**A search among crystals of space group P3m1 that contain selenium for a chosen band gap**

I searched 8 crystals of space group P3m1 that contain selenium for a band gap of 0.701 eV, allowing 0.030 eV. The calculations were made with PW91 in VASP, one candidate after another. All structures had first been relaxed with PBEsol, and the calculations were made on those.

For all candidates the mean atomic mass was already available, as follows:

```
candidate	mean atomic mass (u)
ZnHgSeS	94.25
Zn6Cd2SeS7	57.53
ZnCd3Se4	89.81
Pb3TeSeS	143.37
Zn2HgTe2Se	110.92
Zn5CdTe5Se	96.36
ZnCdSe2	83.93
Hg3Te2Se	155.99
```

Earlier results for crystals of space group P3m1 that contain selenium show that those with a higher mean atomic mass mostly have a smaller band gap. I used this to guide the choice of candidates.

The search began with ZnCdSe2, which gave 0.751 eV. This value is too high. A higher mean atomic mass was called for, so I chose ZnCd3Se4, at 89.81 u, which gave 0.681 eV. This crystal is therefore the one sought, found after two runs.